Task: set the pressure so that the density of Na3In (I4/mmm) is 3.217 g/cm³, within 0.040 g/cm³. Method: PBEsol. Program: Quantum ESPRESSO 7.5. Only the settings 0, 2, 4 and 6 GPa can be computed.

The search starts at 0 GPa. The result is 2.664 g/cm³. Result so far: too low. From physics, pressure raises the density. The search therefore continues with 2 GPa, which gives 2.961 g/cm³. Drawing a straight line through the last two results points to about 3.7 GPa. The next run is at 4 GPa, the nearest possible. It gives 3.191 g/cm³. The run at 4 GPa gives 3.191 g/cm³. This meets the target of 3.217 g/cm³. Total: three runs.